The question here is which strain along [001] under uniaxial stress gives AlIn5P6 (P-4m2) a volume per atom of 25.425 Å³, to within 0.020 Å³. Calculations with GFN1-xTB, run in tblite, are used to answer it. The possible settings for a run are limited to -2.4, -1.2, 0, +1.2 and +2.4 %, so the answer has to be found among these values.

The first run, at 0 %, gives 25.588 Å³. Because stretching a crystal usually gives it more volume, a result that is too high tells us which side to search next. The protocol takes -1.2 % and obtains 25.512 Å³. The last two runs, joined by a straight line, point to roughly -2.6 %. The closest setting that can be used is -2.4 %, and it yields 25.435 Å³. The deviation from the target is now within the tolerance. The search therefore ends after three runs.